Selecting a crystal by density of states near the Fermi level among crystals of space group R-3c

Of 8 crystals of space group R-3c, one with a density of states near the Fermi level of 0.53 states/eV per atom, within 0.03 states/eV per atom, is sought. Each candidate is calculated in turn with PBEsol in SIESTA 5.4.2.

The table lists the mean nearest-neighbour distance of each candidate as obtained in earlier calculations.

```
candidate,mean nearest-neighbour distance (Å)
Cu2Cl3,2.41
LiOsO3,1.92
ZnHgF3,2.14
Ag2Cl3,2.61
Au2Cl3,2.62
Ag2F3,2.28
NiH3,1.57
TiBiO3,2.09
```

For crystals of space group R-3c, earlier results indicate that mean nearest-neighbour distance and density of states near the Fermi level mostly rise together: a larger mean nearest-neighbour distance usually means a higher density of states near the Fermi level. The next candidate is picked on this basis.

The first candidate is NiH3. Its density of states near the Fermi level: 0.19 states/eV per atom.

Since the last result is too low, the next candidate has a larger mean nearest-neighbour distance: LiOsO3, at 1.92 Å, giving 0.51 states/eV per atom.

This crystal is the one sought, and the search ends.